Which pressure brings the minimum optical phonon frequency of Cu (hcp) to 114.9 cm⁻¹, give or take 0.5 cm⁻¹? The answer comes from PET-OMAD-S calculations in UPET 0.3.1. At present, the runs are limited to 0, 3, 6 and 9 GPa.

First, at 6 GPa: 110.4 cm⁻¹.

The value is below the target. With only one run, the direction is not yet known, so 9 GPa is tried next and gives 114.9 cm⁻¹. That result is close enough to 114.9 cm⁻¹, and the search stops after two runs.